The question: which of 9 crystals that contain cadmium has a longitudinal speed of sound of 4.58 km/s, within 0.06 km/s? The longitudinal speed of sound is calculated with PBEsol in the unnamed plane-wave code, one candidate at a time.

Earlier calculations give the volume per atom of each candidate. The table lists these values.

```
candidate       structure  volume per atom (Å³)
Sr2CdSe2F2          P-4m2                  21.7
Mg2Cd2Te3S             Cm                  30.8
Mg2Zn3CdO6           P31m                  12.4
LiCdAgSiS4            I-4                  20.8
Cd2Sn2AsP3             C2                  25.7
TaGaCd2P4            Pmm2                  23.0
CdPbSe2            P4/mmm                  25.4
MgCdS2              P-3m1                  18.8
Al2GaCd3Sb3Te3         Cm                  31.3
```

Among crystals that contain cadmium, a larger volume per atom mostly goes with a lower longitudinal speed of sound. Earlier results show this. It guides which candidate to try next.

The first candidate is TaGaCd2P4. Its longitudinal speed of sound comes out as 4.20 km/s.

We are below the target. We pick a crystal with a smaller volume per atom. That is MgCdS2, with 18.8 Å³, and it gives 5.13 km/s.

Linear estimate from the last two results: volume per atom about 21.3 Å³. Closest remaining candidate Sr2CdSe2F2 (21.7 Å³) gives 4.17 km/s.

The linear estimate from the last two results is a volume per atom of about 20.5 Å³. Among the remaining candidates, LiCdAgSiS4 is nearest, with 20.8 Å³. The result is 4.56 km/s.

That crystal meets the target of 4.58 km/s. The search ends after four runs.